The question is at which biaxial strain in the (100) plane the density of HfFe2Si2 (Pbcm) reaches 8.98 g/cm³, within 0.03 g/cm³. I answered it with PBE calculations in VASP. Only -4.5, -3, -1.5 and 0 % are available as settings for the runs.

The first run is at 0 % and gives 8.78 g/cm³. So far the value is too low. The next setting follows from the fact that stretching a crystal usually lowers its density, which points to -3 %. Its result is 9.14 g/cm³.

Linearly, the last two runs point to about -1.7 %. The nearest setting is -1.5 %, and the calculation there gives 8.96 g/cm³. That meets the target within the tolerance, and the search ends there.